This memo sets out a search for the share of S replaced by Te giving TaS2 (single layer) a mean nearest-neighbour distance of 2.7709 Å within 0.0200 Å, using PBEsol calculations in VASP 6.6.1. Runs are limited to 0, 33.3, 66.7, 83.3 and 100 %, and no intermediate settings are available.

At 0 % the result is 2.4584 Å. Because the first setting was at the edge of the range and its value was too low, the remaining settings all lie in one direction. 33.3 % follows and returns 2.5200 Å.

Moving the right way, but not far enough: the search continued to 83.3 %, giving 2.6297 Å. Still short of the target, though moving towards it. At 100 %, further on, the result is 2.7788 Å. That lies within tolerance, and no further runs are needed.